Candidates are 13 crystals that contain zirconium. Want mean nearest-neighbour distance at 2.1665 Å, within 0.0300 Å. r2SCAN in GPAW 26.7.0, one at a time. Mean atomic mass is already known for every candidate. Listed below.

```
candidate	structure	mean atomic mass (u)
ZrTiSi4	Pmmn	42
Zr2HfTiS8	C2/m	55
ZrPtSi	half-Heusler	105
ZrHfTi2Si6Ge2	C2	57
MgZrO3	cubic perovskite	33
ZrNb2Mo3N6	P3m1	54
ZrHfSiN3	P3m1	57
BaZrAl2O6	R32	38
Zr3HfO8	P-42m	48
Zr5CdPb3	P6_3/mcm	132
ZrNbCN	P4/mmm	53
Ba2ZrSnO6	P4/mmm	58
Zr4Ag4Si5Ge3	I-42m	72
```

Earlier results on crystals that contain zirconium: mean atomic mass and mean nearest-neighbour distance mostly rise together. A higher mean atomic mass usually means a larger mean nearest-neighbour distance. This guides which candidate to try.

First candidate: Zr5CdPb3. Mean nearest-neighbour distance: 2.9609 Å. Over target, so lower mean atomic mass next. Candidate Ba2ZrSnO6, mean atomic mass 58 u. Result: 2.2427 Å. Linear estimate for mean atomic mass: 50 u. Zr3HfO8 is closest among those left, with 48 u. Value 2.0637 Å. From the last two results, a straight line points to a mean atomic mass of about 54 u. Ran ZrNb2Mo3N6 (54 u): 2.1750 Å. This crystal is the one we wanted. Search done after four runs.